For 12 crystals of space group Pm that contain germanium, the density is computed one by one with PBEsol using VASP, until a value of 12.0 g/cm³ within 0.3 g/cm³ is found.

For each candidate, the mean atomic mass is available in advance, as shown below.

```
candidate      mean atomic mass (u)
PdIrSiGe                        100
Si4Ge11Sn                        64
Ti2W2Si3Ge                       78
CoPt3Si2Ge2                     106
Co8Si3Ge                         52
TaNiSiGe                         85
NiPt3Si2Ge2                     106
Ni2PtIrSi2Ge2                    88
Zn3Ag3GeSn                       89
Si4GeSn3                         68
Si12Ge3C                         35
VNi2Pt3SiGe2                    103
```

Among crystals of space group Pm that contain germanium, those with a higher mean atomic mass have mostly been found to have a higher density as well. The choice is guided accordingly.

1. Starting with Co8Si3Ge, the result is 8.3 g/cm³.
2. As the value lies below the target, Ti2W2Si3Ge is selected, having a higher mean atomic mass of 78 u. It gives 8.7 g/cm³.
3. Since the result is too low, a higher mean atomic mass is required. The candidate PdIrSiGe (100 u) gives 11.1 g/cm³.
4. Too low a value calls for a higher mean atomic mass, and CoPt3Si2Ge2, with 106 u, is calculated next, yielding 12.0 g/cm³.

This crystal is accordingly taken as the one that was looked for, and no further crystals are examined.